Here we search 11 crystals that contain molybdenum for a formation energy of −0.1597 eV/atom, allowing 0.0200 eV/atom. The calculations use PBEsol in the unnamed code and treat one candidate at a time. From earlier calculations, the volume per atom of each candidate is already known. The values are listed below.

| candidate | structure | volume per atom (Å³) |
|---|---|---|
| Nb2Mo3 | I4/mmm | 16.108 |
| TaNbMo | P3m1 | 16.731 |
| TaWMoC2 | R3m | 11.827 |
| NbCoMo | Ima2 | 14.336 |
| MoSn2 | P6_222 | 19.124 |
| Ta5W4Mo | P4/mmm | 16.459 |
| Au7Mo | Fm-3m | 17.081 |
| NbWMo | P3m1 | 16.064 |
| MoP2 | Cmc2_1 | 14.363 |
| MoPb2 | I4/mmm | 21.515 |
| TaV2MoGe2 | P4mm | 14.597 |

The choice is guided by what earlier results show for crystals that contain molybdenum. Within this group, a larger volume per atom mostly comes with a higher formation energy.

Our starting candidate is Au7Mo. Its formation energy turns out to be 0.2479 eV/atom.

This is too high, so we turn to a crystal with a smaller volume per atom: NbCoMo, whose volume per atom is 14.336 Å³. It gives −0.0988 eV/atom.

Since the value is too high, the next candidate should have a smaller volume per atom. We take TaWMoC2, with 11.827 Å³, which gives −0.1656 eV/atom.

That matches the target of −0.1597 eV/atom, so this is the crystal we wanted, and the search is complete after three runs.